Candidates are drawn from 10 crystals of space group R3m, and for each in turn the maximum zone-centre phonon frequency without LO shift is calculated with PET-OMat-S+D3(BJ) in UPET. The aim is a value of 629.88 cm⁻¹, within 20.00 cm⁻¹.

Earlier calculations give the bulk modulus of every candidate, as set out in the following table.

| candidate | bulk modulus (GPa) |
|---|---|
| Ga4In3P7 | 72.4 |
| Sb2Te2S | 16.8 |
| Y2ScAlN4 | 183.8 |
| MgZnSe2 | 54.7 |
| Y2Sc2InN5 | 179.2 |
| Ga2AsP | 74.5 |
| Al4TeSe2S | 28.0 |
| Zn3HgSeS3 | 66.8 |
| Bi3Sb5 | 38.4 |
| ScSb3Te2Se4 | 36.5 |

Earlier results for crystals of space group R3m show that those with a higher bulk modulus mostly have a higher maximum zone-centre phonon frequency without LO shift. This guides the choice of candidate.

For Zn3HgSeS3, the first candidate, the maximum zone-centre phonon frequency without LO shift comes out at 301.32 cm⁻¹. The value lies below the target, so Y2ScAlN4, whose bulk modulus of 183.8 GPa is higher, is calculated next, giving 641.57 cm⁻¹. After two runs, Y2ScAlN4 gives 641.57 cm⁻¹, which is within tolerance.